At which shear strain between [001] and [110] does the mean nearest-neighbour distance of Si3Ge4Sn (I-42m) come to 2.425 Å, within 0.001 Å? Calculations with PBEsol in the unnamed code answer this. No values are stored for settings other than 0, +1.2, +2.4 and +3.6 %.

At +3.6 %, the starting run gives 2.417 Å. With the first run at an extreme setting and a result below the target, there is no room to go further out. The search continues with +2.4 % and obtains 2.419 Å. The last step went the right way but not far enough, so the next run goes further, to +1.2 %. It gives 2.422 Å. Following a straight line through the last two points, the target should be reached near 0.0 %. At 0 %, the closest available setting, the result is 2.425 Å. That result is close enough to 2.425 Å, and the search stops after four runs.

Below is a record of each run described so far, listed in the order in which it was carried out.

| strain (%) | mean nearest-neighbour distance (Å) |
|---|---|
| 3.6 | 2.417 |
| 2.4 | 2.419 |
| 1.2 | 2.422 |
| 0 | 2.425 |